We search 14 crystals that contain oxygen for one with a density of 4.5 g/cm³ to within 0.2 g/cm³, computing each candidate in turn with PBE+D3(BJ) in VASP 6.6.1. The mean atomic mass of each candidate is already known and listed below.

```json
[
  {"candidate": "SiO2", "structure": "rutile", "mean atomic mass (u)": 20},
  {"candidate": "P2Se2O", "structure": "I4/mmm", "mean atomic mass (u)": 47},
  {"candidate": "CoO", "structure": "rock salt", "mean atomic mass (u)": 37},
  {"candidate": "MnO2", "structure": "C2/m", "mean atomic mass (u)": 29},
  {"candidate": "LaRuAsO", "structure": "P4/nmm", "mean atomic mass (u)": 83},
  {"candidate": "HfO2", "structure": "P4_2/nmc", "mean atomic mass (u)": 70},
  {"candidate": "CoO", "structure": "R-3m", "mean atomic mass (u)": 37},
  {"candidate": "C3O", "structure": "Fm-3m", "mean atomic mass (u)": 13},
  {"candidate": "Al2O3", "structure": "Pmm2", "mean atomic mass (u)": 20},
  {"candidate": "H6C2O", "structure": "P1", "mean atomic mass (u)": 5},
  {"candidate": "SiO2", "structure": "P-6m2", "mean atomic mass (u)": 20},
  {"candidate": "SrO", "structure": "P6_3/mmc", "mean atomic mass (u)": 52},
  {"candidate": "TiZnO3", "structure": "R-3", "mean atomic mass (u)": 32},
  {"candidate": "SiO2", "structure": "R32", "mean atomic mass (u)": 20}
]
```

For crystals that contain oxygen, a higher density has mostly been found together with a higher mean atomic mass, and the selection relies on this. The search begins with SiO2 (P-6m2). Its calculated density is 3.6 g/cm³. The value is too low. Next comes TiZnO3, with a higher mean atomic mass of 32 u, giving 5.1 g/cm³. Linear estimation gives a mean atomic mass of about 27 u for the target. Among the candidates left, MnO2 lies nearest at 29 u, and its result is 4.4 g/cm³. This is the crystal sought, and the search ends after three runs.